The target is a mean nearest-neighbour distance of 2.6856 Å within 0.0200 Å. Candidates are 11 crystals of space group P2_1/m, calculated successively with PBEsol in GPAW. The mean atomic mass, already known, is listed for each candidate:

```
candidate  mean atomic mass (u)
AgBiSeS                     107
HgGeSe                      117
Ga6Se7                       75
AgSbSeS                      85
ZrHfSiGe                     93
HfTiCu3                      83
NiIrGe2                      99
MnCoB2                       34
Si2GeP4                      36
MgSn3O4                      56
AgAsSeS                      73
```

For crystals of space group P2_1/m, earlier results link a higher mean atomic mass mostly to a larger mean nearest-neighbour distance. This guides the selection. The calculation begins with AgAsSeS and yields 2.6111 Å. To raise the result, the next candidate has a higher mean atomic mass: HfTiCu3 at 83 u, yielding 2.5844 Å. HfTiCu3 departs from the expected trend, moving away from the target. Factors beyond the mean atomic mass matter, and the search continues. To raise the result, the next candidate has a higher mean atomic mass: NiIrGe2 at 99 u, yielding 2.4066 Å. Against the rule of thumb, the value for NiIrGe2 moved away from the target. The mean atomic mass is therefore only a partial guide, and the search proceeds. To raise the result, the next candidate has a higher mean atomic mass: HgGeSe at 117 u, yielding 2.6766 Å. With this result, the crystal matching 2.6856 Å is found.